Task: pick out, from 8 films with (100) faces, one with an ionisation energy of 7.7 eV (within 0.1 eV). The ionisation energy comes from LAK runs in VASP 6.6.1, one crystal per run. The calculations used structures already relaxed with a different method, r2SCAN. Each candidate's band gap is already known from earlier work. Here they are.

```
candidate        crystal structure    film  band gap (eV)
Li2CN2(100)                 I4/mmm   3.7 Å          3.808
Sc3InN4(100)                I4/mmm   4.5 Å          1.657
In3SbAsP(100)                 Imm2  10.9 Å          0.932
Al4GaSb5(100)                 Imm2   8.7 Å          1.108
In3As2P(100)                  Imm2   8.5 Å          1.498
Sn4PbTe4Se(100)             I4/mmm   8.8 Å          0.634
ScTaO4(100)                  I-4m2   3.9 Å          4.843
Li2GeO3(100)                Cmc2_1   4.8 Å          4.472
```

For films with (100) faces, earlier results link band gap and ionisation energy. Where the band gap is larger, the ionisation energy is mostly higher too. That steers the search. Our first choice is Sn4PbTe4Se(100). The calculation gives 4.4 eV. The result is below the target. We move to ScTaO4(100), with a larger band gap of 4.843 eV. Its result is 7.7 eV. This crystal meets the target of 7.7 eV. The search is complete.